# Minimum direct gap of Cd5SeS4 (R3m) versus pressure: search for a target value

Runs with PBEsol in Quantum ESPRESSO determine at which pressure the minimum direct gap of Cd5SeS4 (R3m) comes to 0.685 eV, within 0.008 eV. All structures had been relaxed with PBE before these calculations. Calculations are available only at 0, 2, 4 and 6 GPa.

We start at 0 GPa and obtain 0.526 eV. With the value of the first run too low at the extreme setting, the search can proceed in one direction only. It continues with 2 GPa, giving 0.590 eV. The last step went the right way but not far enough, so 4 GPa is next. It gives 0.643 eV. A straight line through the last two runs reaches the target at about 5.6 GPa. The nearest available setting, 6 GPa, gives 0.689 eV. This satisfies the target within tolerance, and the search ends.

All runs described above, in the order performed:

| pressure (GPa) | minimum direct gap (eV) |
|---|---|
| 0 | 0.526 |
| 2 | 0.590 |
| 4 | 0.643 |
| 6 | 0.689 |